Using r2SCAN in VASP 6.6.1, we look through 13 crystals of space group Pmm2 that contain selenium one by one for a minimum direct gap of 0.57 eV, within 0.08 eV. Structures were not relaxed in these runs but taken from a prior relaxation with PBEsol.

We already have the mean atomic mass for all the candidates. It is given in the table below.

| candidate | mean atomic mass (u) |
|---|---|
| ZnCdSeS | 72.21 |
| Cd2Hg2Te2SeS | 124.03 |
| Zn3CdTe3Se | 96.29 |
| CdHgSeS | 106.01 |
| Y2HSe2I | 77.28 |
| MgCdSeS | 61.94 |
| Pb2SeS | 131.36 |
| Mg3CdTe3Se | 80.89 |
| Pb4TeSe2S | 143.30 |
| La2HSe2I | 93.94 |
| ZrHf3Se8 | 104.87 |
| Be3CdTe3Se | 75.15 |
| LiZr2BiSe6 | 87.22 |

Among crystals of space group Pmm2 that contain selenium, a higher mean atomic mass has mostly gone with a smaller minimum direct gap in earlier results. We use this to choose the next candidate. The first candidate is CdHgSeS, and its minimum direct gap comes out as 0.35 eV. The result is too low. Choosing a lower mean atomic mass, we take Zn3CdTe3Se, whose mean atomic mass is 96.29 u, and get 1.54 eV. From a straight line through the last two results, the mean atomic mass we want is about 104.21 u. The nearest remaining candidate is ZrHf3Se8 (104.87 u), giving 0.60 eV. The target is reached with ZrHf3Se8, at 0.60 eV. The search took three runs.